Aim: a crystal among 9 crystals that contain lithium with a maximum zone-centre phonon frequency without LO shift of 272.89 cm⁻¹, within 20.00 cm⁻¹. Method: PBE+D3(BJ) in VASP, one candidate at a time.

For each candidate the mean nearest-neighbour distance is available from earlier calculations and is listed here.

\begin{tabular}{lrr}
\hline
candidate & structure & mean nearest-neighbour distance (Å) \\
\hline
LiBiCl4 & C2/m & 2.6288 \\
LiBiO2 & P4mm & 2.0519 \\
LiYNCl & R3m & 2.3783 \\
LiSe2ClO2 & Imm2 & 1.8394 \\
LiInPCl & R3m & 2.4727 \\
LiInO2 & P4/nmm & 1.9853 \\
LiBiBr4 & R-3m & 2.8767 \\
LiAlBr4 & P-4m2 & 2.4853 \\
NaLiH2 & P4/mmm & 2.1878 \\
\hline
\end{tabular}

In earlier results for crystals that contain lithium, the ones with a larger mean nearest-neighbour distance have mostly shown a lower maximum zone-centre phonon frequency without LO shift. This guides which candidate I try next. The first candidate is LiBiBr4, which gives 221.89 cm⁻¹. Too low. The next candidate has a smaller mean nearest-neighbour distance: LiBiCl4 (2.6288 Å). The result is 267.42 cm⁻¹. The result is close enough to 272.89 cm⁻¹, so this crystal is my answer.